Finding the biaxial strain in the (010) plane that gives GaInS3 (Cmc2_1) a desired density

The question here is at which biaxial strain in the (010) plane the density of GaInS3 (Cmc2_1) reaches 3.97 g/cm³, within 0.01 g/cm³. Calculations with rVV10 in the unnamed plane-wave code are used to answer it. Calculations are available only at the following settings: -1.5, -0.75, 0, +0.75 and +1.5 %.

We begin at 0 % and obtain 4.03 g/cm³. The value so far is too high. Since stretching a crystal usually lowers its density, the next setting to try is +0.75 %, which gives 4.00 g/cm³.

A straight line through the last two runs reaches the target at about +1.50 %. The nearest available setting is +1.5 %, which gives 3.97 g/cm³. This is close enough to 3.97 g/cm³ to end the search, which took three runs in total.